The task was to determine at which share of Mg replaced by Pb CaMgGe (half-Heusler) has a density of states near the Fermi level of 0.29 states/eV per atom to within 0.01 states/eV per atom. I answered it with PBE runs in VASP. My runs are restricted to a fixed set of settings, namely 25, 50, 75 and 100 %.

Starting point: 100 %, result 0.58 states/eV per atom. Because the first result was too high at the extreme setting, only one side of the range is left to search. I took 75 % next and obtained 0.51 states/eV per atom. The last step went the right way but not far enough, so I ran 50 % next. It gave 0.41 states/eV per atom. From a straight line through the last two runs I expected the target near 20 %. The run at 25 %, the nearest setting, gave 0.29 states/eV per atom. The result lies within the tolerance of the target, so no further runs are needed.